Among 13 crystals that contain aluminium, we looked for a maximum zone-centre phonon frequency without LO shift of 702.0 cm⁻¹, within 20.0 cm⁻¹. The maximum zone-centre phonon frequency without LO shift was computed with LDA in CP2K for one candidate at a time. For each candidate, the mean nearest-neighbour distance is known from earlier calculations, as shown in the following table.

| candidate | mean nearest-neighbour distance (Å) |
|---|---|
| AlAgTe2 (P-42_1m) | 2.76 |
| Al3AsP2 (I-4m2) | 2.37 |
| AlIn3As4 (P-43m) | 2.52 |
| Al3SbP2 (I-4m2) | 2.42 |
| Al2GaInN4 (P-4m2) | 1.93 |
| AlGa2Sb2As (P3m1) | 2.53 |
| Y2ScAlO6 (P-6m2) | 1.99 |
| ScAlAs2 (P3m1) | 2.48 |
| AlGaSbN (R3m) | 2.09 |
| AlGaInP3 (P3m1) | 2.37 |
| Al2InSb3 (P3m1) | 2.66 |
| Al3BiAsP (Imm2) | 2.46 |
| AlGaInSb3 (P3m1) | 2.66 |

We guided the choice by a trend seen in earlier results for crystals that contain aluminium. Those with a larger mean nearest-neighbour distance mostly show a lower maximum zone-centre phonon frequency without LO shift. Al3AsP2 was calculated first. It gives 445.9 cm⁻¹. The result falls short of the target. Y2ScAlO6, with its smaller mean nearest-neighbour distance of 1.99 Å, gives 853.9 cm⁻¹. A straight line through the last two results points to a mean nearest-neighbour distance near 2.13 Å. The nearest candidate left is AlGaSbN (2.09 Å), and it gives 617.5 cm⁻¹. The search ends here with no result. The mean nearest-neighbour distance sought lies between 1.99 Å and 2.09 Å, as follows from the computed values and the search rule. None of the uncomputed candidates falls in this window. The closest result remains that of AlGaSbN, at 617.5 cm⁻¹, against a target of 702.0 cm⁻¹.